Which strain along [001] under uniaxial stress brings the density of ScN (rock salt) to 4.43 g/cm³? We accept anything within 0.01 g/cm³. To find out, we run PET-OMAD-S in UPET. The catch is that runs exist for -1, 0, +1 and +2 % and for nothing in between.

Start with 0 %. The value comes out at 4.40 g/cm³.

The value came out too low. What we know is that stretching a crystal usually lowers its density. So -1 % is the sensible next step. It gives 4.43 g/cm³.

That is close enough to the target. The search took two runs.